Matching a chosen minimum direct gap within crystals of space group P6_422

Of 9 crystals of space group P6_422, one is sought whose minimum direct gap is 6.46 eV, within 0.20 eV. Runs use PBEsol in Quantum ESPRESSO, one candidate after another.

Values of volume per atom for the candidates come from earlier calculations and are given below.

```json
[
  {"candidate": "TiO2", "volume per atom (Å³)": 19.660},
  {"candidate": "CO2", "volume per atom (Å³)": 8.094},
  {"candidate": "SnO2", "volume per atom (Å³)": 22.605},
  {"candidate": "ZnTe", "volume per atom (Å³)": 25.071},
  {"candidate": "BSbO4", "volume per atom (Å³)": 14.584},
  {"candidate": "SiO2", "volume per atom (Å³)": 13.742},
  {"candidate": "CrSi2", "volume per atom (Å³)": 11.584},
  {"candidate": "GeO2", "volume per atom (Å³)": 16.454},
  {"candidate": "MgTe", "volume per atom (Å³)": 29.382}
]
```

Earlier results for crystals of space group P6_422 show that those with a larger volume per atom mostly have a smaller minimum direct gap. This guides the choice here, though the rule is drawn from crystals of space group P6_422 only.

The first candidate is TiO2, with a minimum direct gap of 3.52 eV. That is too low, so next comes a crystal with a smaller volume per atom: CrSi2, at 11.584 Å³. It gives 0.53 eV. This breaks the rule of thumb, as CrSi2 lies further from the target. Volume per atom is not everything, so the search carries on. Since the value is too low, CO2 is chosen for its smaller volume per atom of 8.094 Å³. Its result is 6.37 eV. This is the crystal in question, and the search ends.